## Finding the biaxial strain in the (001) plane that gives W2MoO9 (Cmmm) the wanted mean nearest-neighbour distance

Using MACE-MPA-0 in MACE, I searched for the biaxial strain in the (001) plane at which the mean nearest-neighbour distance of W2MoO9 (Cmmm) equals 1.942 Å, within a tolerance of 0.001 Å. Only the settings 0, +1, +2 and +3 % can be run, and no values in between.

The calculation at 0 %, the first of the series, gave 1.928 Å. With the result too low, I relied on the fact that stretching a crystal usually moves its atoms apart. That points towards +1 %, which gave 1.935 Å. The last two runs, joined by a straight line, suggest about +2.0 %. At +2 %, the nearest setting available, the result was 1.942 Å. As this is within the tolerance, no further runs were needed. The search took three runs in total.